For GaB2P3 (Cmc2_1), the biaxial strain in the (100) plane is varied until the mean nearest-neighbour distance equals 2.0358 Å within 0.0008 Å. Each run uses CHGNet 0.3.0 in the chgnet package. The available settings are restricted to -1.2, 0, +1.2 and +2.4 %.

A first calculation at 0 % gives 2.0213 Å.
So far the result is too low. It is known that stretching a crystal usually moves its atoms apart. The next setting is therefore +1.2 %, and it yields 2.0337 Å.
Still short of the target, so the setting is pushed further to +2.4 %. Result: 2.0376 Å.
Final state of the search: no setting within the tolerance. The results for the neighbouring settings +1.2 % and +2.4 % enclose 2.0358 Å. Of the two, +2.4 % comes closest, at 2.0376 Å. The straight-line estimate for reaching the target is about +1.8 %.